Calculations with HSE06@PBE in GPAW 26.7.0 are used to find a suitable biaxial strain in the (010) plane for BN (Fmm2). The target is a minimum direct gap of 5.87 eV. The tolerance is 0.01 eV. The calculations start from structures that had already been relaxed with rev-vdW-DF2. Calculations are restricted to the settings -1.5, -0.75, 0, +0.75 and +1.5 %.

The first run is at +1.5 %. It gives 5.83 eV. With 0 %, the second run gives 5.90 eV. It is chosen because the first run, made at the end of the range, gave a value that is too low. Only one side of the range was left to search.

A straight line through the last two runs reaches the target at about +0.64 %. The nearest available setting is +0.75 %. The run at +0.75 % gives 5.89 eV. No available setting meets the tolerance. The neighbouring settings +0.75 % and +1.5 % give results on either side of 5.87 eV. Of the two, +0.75 % comes closest, with 5.89 eV. Linear interpolation places the target near +1.00 %.

The table that follows gives all runs in the sequence in which they were carried out.

| strain (%) | minimum direct gap (eV) |
|---|---|
| 1.5 | 5.83 |
| 0 | 5.90 |
| 0.75 | 5.89 |